We look for the biaxial strain in the (11-20) plane at which GeSiC2 (P3m1) has a band gap of 2.749 eV, within 0.020 eV, using HSE06 calculations in VASP. All structures were taken after a relaxation with PBEsol. Calculations are available only at the following settings: 0, +1.2, +2.4 and +3.6 %.

At 0 %, the result is 3.156 eV.

Starting at an extreme setting gave a value above the target. The remaining candidates therefore all lie on one side, and +1.2 % is tried next. The result is 3.072 eV.

Moving further in the same direction, to +3.6 %, gives 2.741 eV.

This lies within the tolerance of the target, so the search ends after three runs.

The runs, interpolated, give about +3.54 % as the setting for exactly 2.749 eV.

The following table summarises each of these runs in the order in which they were made.

| strain (%) | band gap (eV) |
|---|---|
| 0 | 3.156 |
| 1.2 | 3.072 |
| 3.6 | 2.741 |